We look for a density of 4.61 g/cm³, within 0.10 g/cm³, among 10 crystals of space group P-6m2 that contain sulfur, calculating one candidate at a time with SCAN in VASP 6.6.1.

We already have the mean atomic mass for all of them, as listed below.

| candidate | mean atomic mass (u) |
|---|---|
| Pb4Se3S | 137.22 |
| Mg4Se3S | 45.77 |
| Li6CS | 10.71 |
| Ca3SeS2 | 43.89 |
| InPS2 | 52.48 |
| Zn4Se3S | 66.31 |
| InBiS2 | 96.98 |
| MgPbSeS | 85.63 |
| La2HS2F | 60.32 |
| Mg3SeS2 | 36.00 |

For crystals of space group P-6m2 that contain sulfur, earlier results suggest that the density is mostly higher when the mean atomic mass is higher. We let this guide the search.

The calculation for Li6CS, the first candidate, gives 1.46 g/cm³.

Too low. We pick a crystal with a higher mean atomic mass, MgPbSeS (85.63 u), and get 6.10 g/cm³.

Draw a straight line through the last two results: it reaches the target at a mean atomic mass of about 61.57 u. Among those left, La2HS2F with 60.32 u is nearest. Its result is 5.32 g/cm³.

From the last two results, a linear estimate gives a mean atomic mass of about 37.28 u. We take Mg3SeS2, the nearest remaining crystal at 36.00 u, and get 3.21 g/cm³.

A straight line through the last two results puts the target at a mean atomic mass of about 52.14 u. Of the crystals left, InPS2 (52.48 u) comes nearest, and it gives 4.30 g/cm³.

The search ends here without a match. From the results so far and the search rule, the crystal we want should have a mean atomic mass between 52.48 u and 60.32 u, but none of the untried candidates falls in that range. The closest result was that of InPS2, at 4.30 g/cm³.